Among 8 crystals of space group P321, a crystal with a formation energy of 0.10 eV/atom is sought, with a tolerance of 0.02 eV/atom. Each candidate is calculated in turn, using PET-OMat-S in UPET 0.3.1. The volume per atom of each candidate is known from earlier calculations. The following table lists these values.

| candidate | volume per atom (Å³) |
|---|---|
| LiCu2H6 | 7.1 |
| Al10WMo | 15.4 |
| LiAu2H6 | 9.4 |
| Ta5NbCo2S12 | 16.9 |
| Fe4Co3Ni3Pd2 | 11.4 |
| Si3SnC2 | 14.8 |
| LiIn2H6 | 12.0 |
| LiAg2H6 | 9.2 |

Earlier results for crystals of space group P321 show that those with a larger volume per atom mostly have a lower formation energy. This guides the choice of candidates. Beginning with LiAg2H6, the calculated formation energy is 0.26 eV/atom. Since the result lies above the target, a crystal with a larger volume per atom is taken next: Fe4Co3Ni3Pd2, at 11.4 Å³, which gives 0.03 eV/atom. Being below the target, this calls for a candidate with a smaller volume per atom. LiAu2H6, at 9.4 Å³, gives 0.10 eV/atom. The result meets the target of 0.10 eV/atom within the tolerance. This crystal is the one sought, and the search ends after three runs.